Matching a target band gap in AlIn2As3 (P3m1) by varying the strain along [1-100] under uniaxial stress

The task is set for AlIn2As3 (P3m1). At which strain along [1-100] under uniaxial stress does its band gap come to 0.653 eV, within 0.006 eV? Calculations with r2SCAN+rVV10 in VASP are used to answer this. Relaxation of the structures was done beforehand, with PBEsol. Available settings: -3, -2, -1 and 0 %. No other settings can be run.

The first run is made at -3 %. It gives 0.601 eV.

Too low a value was returned by the first run. That run had been made at an extreme setting. For this reason the remaining candidates all lie on one side, and -2 % is taken next. The result is 0.650 eV.

The run at -2 % gives 0.650 eV. The target is met. The search took two runs.